### Adjusting the biaxial strain in the (001) plane to set the density of Fe3CoNi8 (Pmmm)

This section describes a search: at which biaxial strain in the (001) plane does the density of Fe3CoNi8 (Pmmm) come to 8.93 g/cm³, within 0.02 g/cm³? The calculations were done with MACE-MPA-0, using MACE. Keep in mind that calculations can be run only at -3.6, -2.4, -1.2 and 0 %, so the answer has to be one of these settings.

The search begins at -1.2 %, with a result of 8.71 g/cm³. The result so far is too low, and stretching a crystal usually lowers its density. On that basis the search continues with -2.4 %, which returns 8.82 g/cm³.

Drawing a straight line through the last two results, we expect the target at about -3.6 %. The nearest setting we can use is -3.6 %, and it gives 8.92 g/cm³. That is close enough to the target of 8.93 g/cm³, and the search stops after three runs.